# Identification of a crystal with a specified ionisation energy among films that contain beryllium

Among 10 films that contain beryllium, the one with an ionisation energy of 5.96 eV, within 0.03 eV, is sought. The ionisation energy is calculated with PBE in VASP 6.6.1 for one candidate at a time. The mean nearest-neighbour distance of each candidate, known from earlier calculations, is listed below.

| candidate | crystal structure | film | mean nearest-neighbour distance (Å) |
|---|---|---|---|
| BeSe(11-20) | – | 11 Å, Se at the surface | 2.1954 |
| Zn4BeSe5(100) | I-4m2 | 5.9 Å | 2.3704 |
| BeCd2Se2S(010) | Imm2 | 6.1 Å | 2.3646 |
| BeTe(10-10) | wurtzite | 13.8 Å | 2.4076 |
| MgBe2Pb2S5(100) | C2/m | 6.4 Å | 2.3001 |
| Be3Se2S(11-20) | – | 11 Å, S at the surface | 2.1317 |
| MgBeO2(11-20) | P3m1 | 7.6 Å | 1.6807 |
| Be2Cd2TeS3(11-20) | P3m1 | 7.8 Å | 2.2738 |
| ZnBeO2(110) | I-42d | 6.1 Å | 1.6751 |
| ZnBeTeS(11-20) | R3m | 3.9 Å | 2.1974 |

Among films that contain beryllium, earlier results show that the ionisation energy is mostly lower where the mean nearest-neighbour distance is larger. The candidates are chosen with this in mind.

A first calculation is made for BeSe(11-20), yielding 6.03 eV. This result is above the target, so a crystal with a larger mean nearest-neighbour distance is taken next: Be2Cd2TeS3(11-20), whose mean nearest-neighbour distance is 2.2738 Å. It gives 5.39 eV. A linear estimate from the last two results places the target near a mean nearest-neighbour distance of 2.2040 Å. The closest remaining candidate is ZnBeTeS(11-20), at 2.1974 Å, which yields 5.97 eV. With this result inside the tolerance, the crystal is identified as the one sought, after three runs.